Among 12 crystals of space group P-3m1, one with a band gap of 1.7 eV within 0.1 eV is sought. r2SCAN+D4 calculations in the unnamed plane-wave code treat one candidate at a time. Earlier calculations provide the volume per atom for all candidates, as shown here.

| candidate | volume per atom (Å³) |
|---|---|
| MgBe2As2 | 15.7 |
| CaMg2As2 | 23.1 |
| Ca2ZnO3 | 12.2 |
| CaMg2N2 | 13.0 |
| In2O3 | 12.2 |
| MgZnO2 | 9.4 |
| CaMg2Bi2 | 29.8 |
| CaCu2S2 | 16.9 |
| MgBe2N2 | 7.5 |
| CaMg2Sb2 | 28.1 |
| In2SeS | 28.3 |
| La2O3 | 16.3 |

In earlier results for crystals of space group P-3m1, those whose volume per atom is larger mostly have a smaller band gap. The selection follows this rule, restricted to crystals of space group P-3m1.

1. A first calculation for CaMg2Bi2 yields 1.1 eV.
2. The next candidate, CaMg2Sb2, has a smaller volume per atom of 28.1 Å³ and gives 1.2 eV.
3. This is too low, so a crystal with a smaller volume per atom is next: CaCu2S2, with 16.9 Å³. It gives 1.7 eV.

With this result the crystal meets the target of 1.7 eV, after three runs in all.